### Search over biaxial strain in the (001) plane for a target mean nearest-neighbour distance of Li2PbAsN (P4/mmm)

At which biaxial strain in the (001) plane does the mean nearest-neighbour distance of Li2PbAsN (P4/mmm) reach 2.3161 Å, within 0.0020 Å? Calculations with MACE-MPA-0 in MACE answer this. Runs are possible only at -1, -0.5, 0, +0.5 and +1 %.

The search begins at 0 %, which gives 2.3076 Å. So far the value is too low. It is known that stretching a crystal usually moves its atoms apart. This points to +1 % as the next setting. The result is 2.3235 Å.

Joined by a straight line, the last two runs reach the target at about +0.53 %. So the next run is at +0.5 %, the nearest setting available. It gives 2.3155 Å. This is within the tolerance of the target. The search ends with three runs in total.